The elastic constant C11 of crystals of two elements and the search for a target value

We search 9 crystals of two elements for an elastic constant C11 of 351.90 GPa, within 10.00 GPa, and calculate the elastic constant C11 for one candidate at a time with LDA in SIESTA.

From earlier calculations, I already know the volume per atom of every candidate:

```
candidate    structure  volume per atom (Å³)
HgS           wurtzite                24.230
BaO          rock salt                20.175
VAl3            I4/mmm                14.032
BAs        zinc blende                13.561
Mg3Sb2           P-3m1                25.424
PdTe2             Pa-3                23.727
TiO2          I4_1/amd                11.052
AlIr         CsCl type                13.127
MgS        zinc blende                22.385
```

To choose the next candidate, I rely on earlier results for crystals of two elements: those with a larger volume per atom mostly have a lower elastic constant C11.

We begin the search with HgS. Its elastic constant C11 comes out as 115.21 GPa. With the result below the target, we turn to a smaller volume per atom. The candidate AlIr has a volume per atom of 13.127 Å³ and gives 348.70 GPa. The result for AlIr, 348.70 GPa, meets the target, and we stop after two runs.